W2MoO9 (Cmmm): the biaxial strain in the (010) plane at which a target minimum direct gap is reached

Sought is the biaxial strain in the (010) plane at which W2MoO9 (Cmmm) has a minimum direct gap of 2.480 eV (within 0.005 eV). Calculations with HSE06@PBE in GPAW are used for this. The calculations were done on structures that had previously been relaxed with PBE. Only the settings -1, 0, +1 and +2 % can be used for the runs.

A first run at −1 % gives 2.573 eV. Too high a value was returned by the first run, made at an extreme setting. This left settings on a single side, of which 0 % was taken next. It gave 2.555 eV. The search is continued in the same direction, to +2 %. This gives 2.479 eV. The target of 2.480 eV is reached within the tolerance. No further settings were tried. An exact 2.480 eV would be expected at about +1.97 %, as interpolated between the runs.